Search among crystals that contain indium for a given minimum direct gap

The aim is to find which of 10 crystals that contain indium has a minimum direct gap of 2.009 eV, within 0.060 eV. The minimum direct gap is calculated with PBEsol in Elk, one candidate at a time. Before the calculations, each structure was relaxed with LDA.

Each candidate's mean atomic mass is already available, as listed below.

| candidate | structure | mean atomic mass (u) |
|---|---|---|
| YScInN3 | P3m1 | 48.5 |
| InAlN2 | R-3m | 42.5 |
| YInAg2Te4 | I-4 | 116.2 |
| InAlSb2 | P-4m2 | 96.3 |
| Al2InP3 | I-4m2 | 43.6 |
| Al2InSb3 | I-4m2 | 89.0 |
| ScInN2 | R-3m | 46.9 |
| Y3InN4 | R-3m | 54.7 |
| ScInN2 | C2/m | 46.9 |
| InN | rock salt | 64.4 |

Among crystals that contain indium, a higher mean atomic mass has mostly gone with a smaller minimum direct gap in earlier results. The search uses this as a guide.

1. The first candidate is InAlSb2, with a minimum direct gap of 0.733 eV.
2. Since the value falls short of the target, ScInN2 (R-3m) follows, with a lower mean atomic mass (46.9 u) and a result of 2.739 eV.
3. The last two results, joined by a straight line, point to a mean atomic mass of about 64.9 u. The nearest candidate left is InN (64.4 u), which gives 1.088 eV.
4. By a straight line through the two latest results, the target lies near a mean atomic mass of 54.6 u. Y3InN4, at 54.7 u, is nearest and gives 1.356 eV.
5. To raise the result, YScInN3 is chosen for its lower mean atomic mass of 48.5 u. It gives 1.976 eV.

The result is within tolerance, and the search ends with this crystal after five runs.